**Screening platinum-doped crystals for a crystal with a given change in volume per atom**

The task is to pick, from 14 platinum-doped crystals, a crystal with a change in volume per atom of 0.85 % within 0.10 %. We calculate the change in volume per atom with PBE in the unnamed plane-wave code, one candidate at a time.

The following table gives the distance to the site's neighbours of the candidates, as found in earlier calculations.

\begin{tabular}{lrrr}
\hline
candidate & crystal structure & defect & mean distance to neighbours (Å) \\
\hline
Ti3Ir & Pm-3n & Pt-doped, cell of 32 atoms & 2.82 \\
AuIrMo6 & Pm-3 & Pt-doped, cell of 32 atoms & 2.80 \\
MnCuAs & Pnma & Pt-doped, cell of 24 atoms & 2.79 \\
Al3FeCo4 & Im-3m & Pt-doped, cell of 32 atoms & 2.55 \\
Co3RuSi4 & R3 & Pt-doped, cell of 32 atoms & 2.66 \\
SrPd2As2 & P4/mmm & Pt-doped, cell of 30 atoms & 2.57 \\
FeRuBi2O6 & R3 & Pt-doped, cell of 40 atoms & 2.06 \\
Al4CuRu & P4/nmm & Pt-doped, cell of 24 atoms & 2.58 \\
HfFe2 & cubic Laves & Pt-doped, cell of 24 atoms & 2.57 \\
AlCu2Ag & Cmmm & Pt-doped, cell of 32 atoms & 2.76 \\
Cu8Ag3AuSn4 & Cm & Pt-doped, cell of 32 atoms & 2.82 \\
FeNi4 & I4/m & Pt-doped, cell of 30 atoms & 2.56 \\
CoSi2 & fluorite & Pt-doped, cell of 24 atoms & 2.48 \\
CoNiSi3Ge & R3m & Pt-doped, cell of 24 atoms & 2.49 \\
\hline
\end{tabular}

For platinum-doped crystals, a larger distance to the site's neighbours mostly goes with a smaller change in volume per atom, as earlier results show. We use this to choose among the candidates. The first candidate is Pt-doped FeNi4, and its change in volume per atom comes out as 1.73 %. Being above the target, this points to a larger distance to the site's neighbours, so we try Pt-doped Co3RuSi4 at 2.66 Å. It yields 1.75 %. Contrary to the rule of thumb, Pt-doped Co3RuSi4 takes us further from the target. The distance to the site's neighbours alone does not decide the outcome. Being above the target, this points to a larger distance to the site's neighbours, so we try Pt-doped Cu8Ag3AuSn4 at 2.82 Å. It yields -0.72 %. A linear estimate from the last two results suggests a distance to the site's neighbours near 2.72 Å. The closest remaining candidate is Pt-doped AlCu2Ag, at 2.76 Å, which yields 0.84 %. This crystal is the one we were looking for, found after four runs.